### Reaching a set mean nearest-neighbour distance in Ga3Te2Se (single layer) by adjusting the biaxial strain in its plane

Which biaxial strain in its plane brings the mean nearest-neighbour distance of Ga3Te2Se (single layer) to 2.502 Å, give or take 0.001 Å? The answer comes from LDA calculations in CP2K 2026.2. No values are stored for settings other than 0, +1.5, +3 and +4.5 %.

A first calculation at 0 % yields 2.483 Å.

The value so far is too low. Since stretching a crystal usually moves its atoms apart, the next run uses +3 %, which gives 2.502 Å. This is within the tolerance, so the search ends here.